At what strain along [0001] under uniaxial stress does the density of Ta2C (CdI2 type) reach 15.139 g/cm³, within 0.010 g/cm³? Calculations with PBEsol in CP2K 2026.2 are used to answer this. Calculations are available only at 0, +1, +2 and +3 %.

A first calculation at 0 % gives 15.220 g/cm³.

It is known that stretching a crystal usually lowers its density. With the value so far too high, the search moves to +1 %, which yields 15.136 g/cm³.

The result lies within the tolerance, so the search stops here.

Interpolating between the runs gives about +0.96 % for exactly 15.139 g/cm³.